## The strain along [001] under uniaxial stress that gives GaAlN2 (P-4m2) a chosen band gap

The aim is to find the strain along [001] under uniaxial stress at which the band gap of GaAlN2 (P-4m2) reaches 4.178 eV, within 0.010 eV. Calculations with G0W0@PBE in VASP answer this. All calculations start from structures that PBE had already relaxed. The set of possible settings was limited to -3, -1.5, 0, +1.5 and +3 %.

The starting point is +1.5 %. It gives 4.029 eV. The value falls short of the target. A second run at 0 % is needed to find the direction. It yields 4.086 eV. The last two runs suggest, on a straight line, a setting of about −2.4 %. The closest available choice is −3 %, which gives 4.181 eV. The tolerance is met, and the search stops after three runs.